## Search among crystals of four elements for a wanted effective hole mass

We searched 11 crystals of four elements for one with an effective hole mass of 0.40 mₑ, within 0.05 mₑ, calculating the effective hole mass of each candidate in turn with PBE in CP2K 2026.2. For each candidate, the band gap was available from previous calculations. These values are listed here.

\begin{tabular}{lr}
\hline
candidate & band gap (eV) \\
\hline
ZnAl2SnN4 (Pm) & 0.837 \\
Hf2TiSiO8 (I-4m2) & 3.602 \\
Li2ScInI6 (Fm-3m) & 1.741 \\
YScAl2O6 (P2\_1/c) & 3.281 \\
Zn3Cd4Te6Se (R3m) & 0.420 \\
YGa6InN8 (P-42m) & 1.140 \\
YSc2InN4 (R3m) & 0.781 \\
Ba3ZrTi2O9 (P-3m1) & 1.980 \\
Al2Tl2SO3 (R-3m) & 1.596 \\
CaMg2AsN (C2/m) & 0.607 \\
Si4GePbN8 (Pm) & 1.608 \\
\hline
\end{tabular}

Earlier results for crystals of four elements showed that those with a larger band gap mostly had a larger effective hole mass, and this guided the choice of candidates.

We started with YGa6InN8, which gave 1.34 mₑ.

That was too high, so a crystal with a smaller band gap came next: Zn3Cd4Te6Se, whose band gap was 0.420 eV. It gave 0.16 mₑ.

Drawing a straight line through the last two results gave a band gap of about 0.566 eV for the target. We chose CaMg2AsN, whose band gap of 0.607 eV was nearest among those left, and obtained 0.29 mₑ.

Since the value was too low, the next candidate had a larger band gap. This was YSc2InN4, with a band gap of 0.781 eV, and it gave 0.42 mₑ.

This was the crystal we had been looking for, and the search ended there.